Mean nearest-neighbour distance of Zr3Hf3Al6C10 (P3m1) as a function of biaxial strain in the (11-20) plane

The search described here concerns the biaxial strain in the (11-20) plane at which the mean nearest-neighbour distance of Zr3Hf3Al6C10 (P3m1) attains 2.1454 Å, allowing a deviation of 0.0020 Å. It relies on calculations with PET-OMAD-S, run in UPET 0.3.1. For this purpose, computations are limited to the values 0, +1.5, +3 and +4.5 %.

The search begins at +3 %, where the result is 2.1497 Å. The result so far is too high. The relation that stretching a crystal usually moves its atoms apart determines the side on which the search continues, and the calculation at 0 % yields 2.1309 Å.

The target is enclosed by the values obtained at 0 % and +3 %. A run at +1.5 %, situated between the two, produces 2.1418 Å. The settings +1.5 % and +3 % are adjacent among those available, and the target of 2.1454 Å lies between their results, yet neither result falls within the tolerance. The closer of the two is +1.5 %, with 2.1418 Å. Linear interpolation between the two results places the target at about +2.2 %.